**Selecting a crystal from the crystals that contain copper by its Young's modulus**

Calculations with UPET at the PET-OMAD-S level were carried out candidate by candidate to find which of 15 crystals that contain copper has a Young's modulus of 185.1 GPa within 8.0 GPa. The following table collects the volumes per atom of the candidates, which are known from earlier calculations.

```
candidate    structure  volume per atom (Å³)
NiCu            P4/mmm                 10.76
CdCu3Se2S2        P3m1                 19.82
MgCuAg            Imma                 16.27
MgZnCu6         P4/mmm                 12.26
ZrCuAgHgS4         I-4                 22.06
Cu6Ag             C2/m                 12.12
Al8Cu3Ir          C222                 14.76
CuAu3Sn2Sb2         P2                 21.78
CuGe2As3            Cc                 21.82
LuTlCu2        Heusler                 17.33
AlCuPt2         P4/mmm                 13.60
Cu6AuPt          Fm-3m                 12.52
Cu2HgBr4         I-42m                 26.54
CuRe            P4/mmm                 13.12
Cu2Ir            P-3m1                 12.51
```

Among crystals that contain copper, a larger volume per atom has mostly gone with a lower Young's modulus in earlier results, and the choice of candidates is guided by this.

For the first candidate, Cu2HgBr4, the calculation gives 16.6 GPa.

The value lies below the target, and the next candidate, Al8Cu3Ir, has a smaller volume per atom of 14.76 Å³. It yields 76.4 GPa.

Since the result falls short of the target, we moved to a smaller volume per atom and calculated NiCu (10.76 Å³), obtaining 180.7 GPa.

With this result, the search has found the crystal it was looking for, after three runs.